Adjusting pressure to reach a target minimum direct gap for GaAs (wurtzite)

Which pressure gives GaAs (wurtzite) a minimum direct gap of 0.89 eV, within 0.01 eV? Each run is a PBEsol+D3(BJ) calculation in GPAW 26.7.0. The available settings are 0, 1.5, 3, 4.5 and 6 GPa, and no runs can be made at other values.

First run at 0 GPa: 0.60 eV. The first run used a setting at one end of the available range, and its value came out too low. Only settings on one side remain, so the next run uses 1.5 GPa. It gives 0.74 eV. A straight line through the last two runs reaches the target at about 3.1 GPa. Nearest available setting: 3 GPa, giving 0.80 eV.

The last step moved toward the target but fell short, so 4.5 GPa is next. It gives 0.85 eV. The last two points put the target near 5.7 GPa on a straight line. Run at 6 GPa, the nearest available, gives 0.89 eV. This is within the tolerance, so the search ends.